Which of 12 crystals of two elements has a band gap of 5.969 eV, within 0.200 eV? The band gap is calculated for one candidate at a time, with r2SCAN0 in VASP 6.6.1. All structures come from an earlier relaxation with PBEsol.

Known beforehand is the mean atomic mass of each candidate:

```
candidate    structure  mean atomic mass (u)
SiO2          P4_2/mnm                    20
KBr           P6_3/mmc                    60
ZnTe          wurtzite                    96
AlP           wurtzite                    29
SrF2          fluorite                    42
SrTe         rock salt                   108
ZnTe       zinc blende                    96
SnO2            P3_221                    50
CeO2          fluorite                    57
HfC        zinc blende                    95
ZrO2          P4_2/nmc                    41
TiO2            P3_221                    27
```

Earlier results for crystals of two elements show a trend. Those with a higher mean atomic mass mostly have a smaller band gap. This guides the choice.

1. We start with AlP. The result is 3.581 eV.
2. Too low. We move to a lower mean atomic mass and pick SiO2 (20 u). The result is 8.886 eV.
3. The linear estimate is a mean atomic mass of about 25 u. Nearest among the rest is TiO2, with 27 u. Its result is 6.104 eV.

That is close enough to 5.969 eV. The search ends after three runs.